# Finding the share of Si replaced by Sn at which SiGe (zinc blende) reaches a target Debye temperature

The task is to find the share of Si replaced by Sn at which SiGe (zinc blende) has a Debye temperature of 326.57 K, to within 10.00 K. Calculations with PBEsol, performed in the unnamed code, provide the answer. Only the settings 0, 25, 50, 75 and 100 % can be used in the calculations.

A first calculation is made at 100 %. The result is 255.26 K. An extreme setting was tried first. Its result falls short of the target, which leaves settings on one side only. Next: 75 %, with 286.00 K. A straight line through the last two runs reaches the target at about 42 %. The nearest available setting is 50 %, which gives 326.58 K. The result falls within the tolerance, and the search stops after three runs.